Using UPET 0.3.1 with PET-OMat-S+D3(BJ), we searched for the share of P replaced by As that brought the density of AlP (zinc blende) to 3.7 g/cm³, within a tolerance of 0.1 g/cm³. Only the settings 0, 25, 50, 75 and 100 % were available for the calculations.

The starting point was 50 %, with a result of 3.1 g/cm³. The value so far was too low, so a second calculation was performed at 75 % to determine the direction. This gave 3.4 g/cm³. Continuing in the same direction beyond the last setting, a run at 100 % gave 3.7 g/cm³. The target of 3.7 g/cm³ was thus met within the tolerance, and no further runs were made.